We seek the thickness of a film with (110) faces for which the calculated electron affinity of ScAlN2 (P4/mmm) equals 2.644 eV within 0.009 eV. All runs use LDA in SIESTA. Only the settings 6.4, 8.5, 10.7 and 12.8 Å can be computed.

We begin at 10.7 Å, which yields 2.618 eV.

The value is below the target. Since a single point gives no direction, a second run follows at 8.5 Å. It gives 2.562 eV.

That step increased the distance to the target. A run on the opposite side, at 12.8 Å, gives 2.647 eV.

With 2.647 eV at 12.8 Å, the target of 2.644 eV is met. In all, three runs were made.